# Adjusting the biaxial strain in the (0001) plane to obtain a target strain normal to the plane for In6As5N (P31m)

We searched for the biaxial strain in the (0001) plane that brought the strain normal to the plane of In6As5N (P31m) to 1.5 %, within 0.1 %, using PBEsol calculations performed with VASP. The grid of settings comprised -2.4, -1.2, +1.2 and +2.4 % only.

The initial setting was -1.2 %, giving 0.7 %.

The result was too low. It is known that a crystal that is stretched in a plane usually gets thinner across it. The search therefore moved to -2.4 %, and this run gave 1.5 %. The search was thus concluded at -2.4 %, with a value of 1.5 % after two runs.